# Finding the strain along [001] under uniaxial stress that gives W2MoO9 (Cmmm) the wanted volume per atom

Here's a search for the strain along [001] under uniaxial stress at which W2MoO9 (Cmmm) has a volume per atom of 15.21 Å³ (tolerance 0.01 Å³). All runs are PBEsol, done in VASP. Only -0.75, 0, +0.75 and +1.5 % are available as settings for the runs, so intermediate values can't be checked directly.

The first setting tried is 0 %, which gives 15.02 Å³. As the value is too low and stretching a crystal usually gives it more volume, the search shifts to +0.75 %. That run gave 15.12 Å³. Going by a straight line through the previous two points, the target should be near +1.43 %. At +1.5 %, the nearest setting on offer, the result is 15.21 Å³. That's within the tolerance, so the search is done.